At which strain along [0001] under uniaxial stress does the volume per atom of NiPdSi (P-62m) come to 12.77 Å³, within 0.01 Å³? We answer this with PET-OMat-S calculations in UPET. The search is limited to the settings 0, +1.5, +3 and +4.5 %.

At +3 %, the first run yields 12.84 Å³. The value so far is too high. We know that stretching a crystal usually gives it more volume. The next setting is therefore +1.5 %. It gives 12.77 Å³. This matches the target of 12.77 Å³ within the tolerance. The search ends after two runs.